Screening of crystals of space group I4_1/amd that contain oxygen for a prescribed density

From 11 crystals of space group I4_1/amd that contain oxygen, a crystal with a density of 5.9 g/cm³, within 0.2 g/cm³, is to be found. Candidates are calculated singly with r2SCAN in VASP 6.6.1.

Each candidate is listed below together with its known mean atomic mass.

| candidate | mean atomic mass (u) |
|---|---|
| YAsO4 | 38.0 |
| LiInO2 | 38.4 |
| BaCu2O2 | 59.3 |
| MgCuO2 | 30.0 |
| ScVO4 | 26.6 |
| IrO2 | 74.7 |
| ZnCdO2 | 52.4 |
| LiTiO2 | 21.7 |
| CaMoO4 | 33.3 |
| SbO2 | 51.3 |
| YPO4 | 30.6 |

For crystals of space group I4_1/amd that contain oxygen, earlier calculations indicate that the density is mostly higher where the mean atomic mass is higher. Candidates are selected with this in mind.

First, IrO2 is calculated. Its density is 10.1 g/cm³.

Too high. A lower mean atomic mass is chosen next, that of LiInO2 (38.4 u), which yields 5.9 g/cm³.

With two runs made in total, this crystal is identified as the one sought.